At which pressure does the lattice parameter b of Al8Sn3C3 (C2/m) reach 3.2060 Å, within 0.0040 Å? We answer this with PBEsol calculations in VASP 6.6.1. Only the settings 0, 2.5, 5 and 7.5 GPa are available for runs.

The first run, at 0 GPa, gives 3.2578 Å. The value is too high. Since pressure usually shortens the lattice parameters, the next setting to try is 2.5 GPa, which gives 3.2319 Å.

Draw a straight line through the last two results: it hits the target near 5.0 GPa. The nearest setting we can use is 5 GPa, and it gives 3.2068 Å. This meets the target within the tolerance, and the search ends.